## Determination of the biaxial strain in the (110) plane at which HfC (rock salt) attains a target density

It was to be determined at which biaxial strain in the (110) plane the density of HfC (rock salt) comes to 12.731 g/cm³ within 0.020 g/cm³. Calculations were performed with UPET at the PET-OMat-S level. Only the settings -1, -0.5, 0, +0.5 and +1 % can be used for the runs.

The search was started at 0 %. The result was 12.630 g/cm³. A value that is too low has been obtained up to this point. Since stretching a crystal usually lowers its density, the setting -0.5 % is selected next, and the result is 12.723 g/cm³. This lies within the tolerance, and the search is ended.